**Tuning the mean nearest-neighbour distance of WMoSe2S2 (Cm) through the biaxial strain in the (100) plane**

The question here is at which biaxial strain in the (100) plane the mean nearest-neighbour distance of WMoSe2S2 (Cm) reaches 2.4410 Å, within 0.0007 Å, and we answer it with PET-MAD-S 1.6+D3(BJ) calculations in UPET 0.3.1. What we have to work with is a fixed set of settings, namely -1, -0.5, 0, +0.5 and +1 %.

First we try -1 %. That gives 2.4375 Å. What we have so far is too low. Physics helps here: stretching a crystal usually moves its atoms apart. Following that, the next setting is 0 %, and it gives 2.4449 Å.

From the last two runs, a straight line suggests about -0.53 %. So -0.5 % is next, being the nearest we have, and it comes out at 2.4411 Å. That is close enough, and with three runs made the search is finished.